Sought: a crystal among 13 crystals that contain phosphorus whose Debye temperature is 239.6 K, within 8.0 K. The Debye temperature is obtained with PET-OMAD-S in UPET, for one candidate at a time.

The mean nearest-neighbour distance of each candidate, known from earlier calculations, is listed in the following table.

```
candidate	structure	mean nearest-neighbour distance (Å)
AlGaIn4As2P4	Cm	2.45
Al3Ga3Sb5P	P3m1	2.58
Al2InBiP2	Cm	2.45
Mg2Be4PN3	Cm	1.86
Al2SbP	R3m	2.45
Al3Ga2AsP4	R3m	2.37
In5SbAs2P2	R3m	2.60
In4As3P	Pm	2.59
In4SbAs2P	Cm	2.62
Ga5As2PN2	R3m	2.15
Al3Sb2P	I-4m2	2.53
Ga4SbAsP2	I-42m	2.42
K4BeP2	R-3m	2.72
```

The choice was guided by earlier results for crystals that contain phosphorus, in which the Debye temperature is mostly lower where the mean nearest-neighbour distance is larger.

1. First, Al2SbP is calculated, giving a Debye temperature of 336.9 K.
2. With the result too high, Al3Ga3Sb5P is taken next, as its mean nearest-neighbour distance of 2.58 Å is larger. It gives 264.6 K.
3. The straight line through the two latest results indicates a mean nearest-neighbour distance of about 2.62 Å. Among those left, In4SbAs2P, at 2.62 Å, is nearest. It yields 224.8 K.
4. The last value lies below the target. Moving to a smaller mean nearest-neighbour distance, In5SbAs2P2 (2.60 Å) is calculated, and 233.8 K is obtained.

The target of 239.6 K is met by In5SbAs2P2, with 233.8 K.